Finding the strain along [001] under uniaxial stress that gives Al2NiRu (P4/mmm) a chosen Fermi velocity

For Al2NiRu (P4/mmm), I searched for the strain along [001] under uniaxial stress that gives a Fermi velocity of 5.28 ×10⁵ m/s within 0.01 ×10⁵ m/s, using calculations with PBE in the unnamed code. My calculations are limited to the settings -0.8, 0, +0.8 and +1.6 %.

At 0 %, where I began, the value came out as 5.24 ×10⁵ m/s. Since the result was too low and a single run did not show the direction, I ran a second calculation at +0.8 %, which gave 5.20 ×10⁵ m/s. The straight line through the two most recent points meets the target at about -0.80 %, so I chose -0.8 % as the nearest possible setting. This gave 5.28 ×10⁵ m/s. That is close enough to the target of 5.28 ×10⁵ m/s, and the search ended after three runs.